Target: a mean nearest-neighbour distance of 2.584 Å (within 0.020 Å) among 12 crystals of three elements. Candidates are calculated one at a time with PBEsol using CP2K.

Candidates listed with their known mean atomic mass:

\begin{tabular}{lrr}
\hline
candidate & structure & mean atomic mass (u) \\
\hline
TiTaAl2 & I4/mmm & 71 \\
Na3InF6 & Fm-3m & 30 \\
IrSiGe & P6\_3/mmc & 98 \\
PdPtSi2 & Pm & 89 \\
MgSc2C2 & P-3m1 & 28 \\
TiWS4 & Imma & 60 \\
ZrSnO3 & P4mm & 52 \\
Al5GaN6 & P3m1 & 24 \\
Ge7Sn8C & F-43m & 92 \\
B2AsP & P-4m2 & 32 \\
CdHgS2 & R3m & 94 \\
TaCrN & P4/nmm & 82 \\
\hline
\end{tabular}

Earlier results for crystals of three elements show that those with a higher mean atomic mass mostly have a larger mean nearest-neighbour distance. This trend guides the choice of candidates, and it applies only to crystals of three elements.

First candidate: Al5GaN6, giving 1.904 Å. The result falls short of the target. Next is CdHgS2, whose mean atomic mass is higher at 94 u, and it gives 2.550 Å. Linear estimate: a mean atomic mass of about 98 u. The nearest remaining candidate, IrSiGe (98 u), gives 2.588 Å. With this result the crystal meets the target of 2.584 Å, after three runs in all.